How to find the biaxial strain in the (0001) plane that gives RbYS2 (R-3m) a wanted mean nearest-neighbour distance

Here we search for the biaxial strain in the (0001) plane that gives RbYS2 (R-3m) a mean nearest-neighbour distance of 2.9140 Å, with a tolerance of 0.0010 Å, by running SevenNet-l3i5 calculations in SevenNet. Runs are available at -0.8, 0, +0.8 and +1.6 % and at no other settings.

The first run, at +1.6 %, gives 2.9407 Å. It helps to recall that stretching a crystal usually moves its atoms apart. With the value too high, this points us toward +0.8 %, which gives 2.9318 Å.

The straight line through our last two points crosses the target near -0.80 %. Running at -0.8 %, the closest setting, gives 2.9142 Å. We are now close enough to the target of 2.9140 Å, and the search is complete after three runs.